At which biaxial strain in the (001) plane does the volume per atom of Sc2GeTe2Se2 (I-4m2) reach 25.93 Å³, within 0.08 Å³? To answer this I ran calculations with PET-OMat-S in UPET. As it stands, we can compute results at -3.6, -2.4, -1.2 and 0 % and at no other settings.

The starting point was 0 %, where the result was 26.51 Å³. It is known that stretching a crystal usually gives it more volume. As the value was too high, the next run used -1.2 %, and the result was 25.97 Å³. The target is therefore reached at -1.2 %, where the value is 25.97 Å³. This required two runs.